For CdPb5Te6 (C2/m), the strain along [100] under uniaxial stress giving a density of 7.79 g/cm³ within 0.01 g/cm³ is located with PET-MAD-S 1.6 calculations in UPET. Only -2, -1, 0, +1 and +2 % are supported as settings for new runs.

The calculation at -1 % yields 7.84 g/cm³. It is known that stretching a crystal usually lowers its density. With the current value too high, 0 % was therefore chosen next, and 7.82 g/cm³ was obtained.

The last step went the right way but not far enough, so +2 % is tried next. It gives 7.77 g/cm³. Linear estimation from the last two runs gives about +1.2 %. The run is made at +1 %, the closest available, with the result 7.79 g/cm³. The target of 7.79 g/cm³ is thus met within the tolerance, and the search is concluded after four runs.